## Finding the biaxial strain in the (001) plane at which HfCo2Si2 (I4/mmm) attains a chosen mean nearest-neighbour distance

I sought the biaxial strain in the (001) plane at which the mean nearest-neighbour distance of HfCo2Si2 (I4/mmm) reaches 2.3643 Å within 0.0020 Å, using MACE-MPA-0 calculations in MACE. Calculations can be carried out only at the following settings: -4.5, -3, -1.5 and 0 %.

My first run used 0 % and gave a value of 2.3739 Å. It is known that stretching a crystal usually moves its atoms apart. As my value so far was too high, I moved to -3 %, where the calculation gave 2.3528 Å.

A straight line through the last two runs reaches the target at about -1.4 %. The nearest available setting is -1.5 %, which gave 2.3632 Å. With this value inside the tolerance, I stopped the search after three runs in total.